10 crystals that contain nickel are candidates. Target density: 9.471 g/cm³, within 0.200 g/cm³. Each is calculated in turn with r2SCAN in VASP.

Candidates and their known mean atomic mass:

```json
[
  {"candidate": "NiS", "structure": "P4_2/mmc", "mean atomic mass (u)": 45},
  {"candidate": "Fe2Co2Ni", "structure": "R3m", "mean atomic mass (u)": 58},
  {"candidate": "CoNiRu", "structure": "C2/m", "mean atomic mass (u)": 73},
  {"candidate": "NiAs2", "structure": "Pa-3", "mean atomic mass (u)": 70},
  {"candidate": "NbNi6Mo", "structure": "P-6m2", "mean atomic mass (u)": 68},
  {"candidate": "MnNiRhGe", "structure": "F-43m", "mean atomic mass (u)": 72},
  {"candidate": "Ni2SeS", "structure": "R3m", "mean atomic mass (u)": 57},
  {"candidate": "Rb4Ni3Pd3S8", "structure": "C2", "mean atomic mass (u)": 61},
  {"candidate": "NiBiO3", "structure": "R-3c", "mean atomic mass (u)": 63},
  {"candidate": "LuNiP", "structure": "half-Heusler", "mean atomic mass (u)": 88}
]
```

In earlier results for crystals that contain nickel, the density is mostly higher when the mean atomic mass is higher. This is used to pick candidates.

Run 1 is Fe2Co2Ni, with density at 8.561 g/cm³. That is too low, so the next candidate has a higher mean atomic mass: NiBiO3, with 63 u. It gives 9.549 g/cm³. This crystal lies within tolerance of the target, and the search is complete.